## Search among films with (100) faces for a given density of states near the Fermi level

Sought: which of 10 films with (100) faces has a density of states near the Fermi level of 0.635 states/eV per atom, within 0.020 states/eV per atom. The density of states near the Fermi level is calculated with PBE in Quantum ESPRESSO 7.5, one candidate at a time. The candidates and their mean nearest-neighbour distance, taken from earlier calculations:

| candidate | crystal structure | film | mean nearest-neighbour distance (Å) |
|---|---|---|---|
| Fe3Co2Pd(100) | Cmmm | 4.0 Å | 2.443 |
| HfCoNiSi2(100) | I-4m2 | 7.5 Å | 2.321 |
| Zr2Ti2NbN5(100) | C2/m | 9.1 Å | 2.078 |
| Ti5C2N3(100) | C2/m | 17.5 Å | 2.067 |
| TiSi2(100) | Fddd | 7.2 Å | 2.459 |
| Zr2Si3Ge(100) | C2 | 9.0 Å | 2.615 |
| WMo(100) | Cmmm | 7.9 Å | 2.663 |
| Nb4CN2(100) | I4/mmm | 4.4 Å | 2.154 |
| TiGa3(100) | I4/mmm | 7.6 Å | 2.709 |
| LaPd2Si2(100) | I4/mmm | 6.5 Å | 2.583 |

Among films with (100) faces, a larger mean nearest-neighbour distance has mostly gone with a higher density of states near the Fermi level in earlier results. The choice is guided by this.

The search starts with LaPd2Si2(100), for which a density of states near the Fermi level of 0.912 states/eV per atom is obtained. To bring the result down, HfCoNiSi2(100) is calculated next, with a smaller mean nearest-neighbour distance of 2.321 Å. It gives 0.776 states/eV per atom. The value lies above the target. A smaller mean nearest-neighbour distance is therefore sought, and Nb4CN2(100), at 2.154 Å, gives 0.642 states/eV per atom. This crystal matches the target, so the search is stopped. Total: three runs.